# Biaxial strain in the (0001) plane required for a target band gap of W3MoSe5S3 (P3m1)

Target: a band gap of 0.804 eV for W3MoSe5S3 (P3m1), within 0.030 eV, set by biaxial strain in the (0001) plane. Runs use GFN1-xTB in tblite. The structures used here are those relaxed with PBE+D3(BJ). Calculations are available only at -3.6, -2.4, -1.2 and 0 %.

The search begins at 0 %, giving 0.908 eV.
The first run used an extreme setting and gave a value that is too high, which leaves settings on one side only. The next is -1.2 %, giving 0.812 eV.
The result is within the tolerance, so the search stops here, after two runs.